Question: which of 11 crystals of three elements has an entropy at 298 K of 13.64 J/(K·mol of atoms), within 1.00 J/(K·mol of atoms)? We calculate the entropy at 298 K with PBEsol in VASP, one candidate at a time.

Known beforehand, the mean atomic mass of the candidates:

| candidate | mean atomic mass (u) |
|---|---|
| Al2GaP3 (P3m1) | 36.1 |
| VWN2 (P-6m2) | 65.7 |
| Cd4TeS3 (Cm) | 84.2 |
| TiSiSe (P4/nmm) | 51.6 |
| Mg4H5F3 (Imm2) | 13.3 |
| Mg4Se3S (Pm-3m) | 45.8 |
| TlAgS (Pnma) | 114.8 |
| ScHf3B8 (P6/mmm) | 55.6 |
| CaMgO2 (R-3m) | 24.1 |
| RuSiO4 (I4_1md) | 32.2 |
| MgCuSb (half-Heusler) | 69.9 |

For crystals of three elements, earlier results point one way: a higher mean atomic mass mostly comes with a higher entropy at 298 K. The choice of candidate follows this.

1. Al2GaP3 first. Its entropy at 298 K is 23.02 J/(K·mol of atoms).
2. Too high, so we go to a lower mean atomic mass: Mg4H5F3 (13.3 u), which gives 13.87 J/(K·mol of atoms).

That settles it. This crystal is the one looked for.